The target is a volume per atom of 27.750 Å³ for NaSrP (P-62m), within 0.200 Å³, and the setting to find is the share of Sr replaced by Ba. The runs used PBEsol in VASP. Runs are possible only at 0, 33.3, 66.7 and 100 %.

The first run, at 0 %, gives 24.746 Å³.

With the first run at the limit of the range giving a value that was too low, every remaining setting lies on one side of it. Next in line was 33.3 %, which gave 25.758 Å³.

The last two runs give a linear estimate of about 99 %. The next run is at 100 %, the nearest setting, and gives 27.785 Å³.

The result is within the tolerance. The search is finished after three runs.